At what pressure does the volume per atom of ScAlO3 (I4/mcm) reach 9.55 Å³, within 0.03 Å³? Calculations with rigid-ion Morse in LAMMPS answer this question. Calculations can be run only at the settings 0, 3, 6 and 12 GPa.

The search starts at 0 GPa, where the value is 9.88 Å³.
The current value is too high. Since pressure lowers the volume per atom, the setting should move accordingly. The next run uses 6 GPa. Its value is 9.55 Å³.
This meets the target of 9.55 Å³ within the tolerance. The search stops after two runs.